Picking out one of the films with (100) faces that contain oxygen by its electron affinity

The task here is to pick out, from 9 films with (100) faces that contain oxygen, one with an electron affinity of 5.23 eV to within 0.20 eV. The electron affinity is calculated one crystal after another, using optB88-vdW in SIESTA. These runs start from structures that PBEsol had already relaxed. The table lists the band gap of each candidate, known from previous calculations.

\begin{tabular}{lrrr}
\hline
candidate & crystal structure & film & band gap (eV) \\
\hline
SrZrO3(100) & Pnma & 5.8 Å & 3.56 \\
Sr2ZrHfO6(100) & I4/m & 11.5 Å & 3.85 \\
Hf2N2O(100) & C2/m & 11.1 Å & 1.78 \\
BaZnSO(100) & Cmcm & 5.9 Å & 2.25 \\
LaNbSi2O8(100) & I-4m2 & 6.9 Å & 2.52 \\
HfGeO4(100) & Cmmm & 9.8 Å & 0.62 \\
Ga2O3(100) & C2/m & 11.9 Å & 2.15 \\
ZrO2(100) & Pca2\_1 & 5.3 Å & 3.69 \\
GeSnO4(100) & P-42\_1m & 6.9 Å & 1.72 \\
\hline
\end{tabular}

Earlier results for films with (100) faces that contain oxygen show that those with a larger band gap mostly have a smaller electron affinity. That guides which candidate to try.

I started with HfGeO4(100), which gives an electron affinity of 7.21 eV. That's too high, so next is a crystal with a larger band gap: GeSnO4(100), at 1.72 eV. It gives 6.47 eV. A linear estimate from the two most recent results suggests a band gap of approximately 3.56 eV. The nearest remaining candidate is SrZrO3(100), with 3.56 eV, which yields 1.40 eV. A straight line through the last two results puts the target at a band gap of about 2.17 eV. Among the remaining candidates, Ga2O3(100) comes nearest, at 2.15 eV. It gives 5.12 eV. So this crystal is the one, and no further candidates need checking.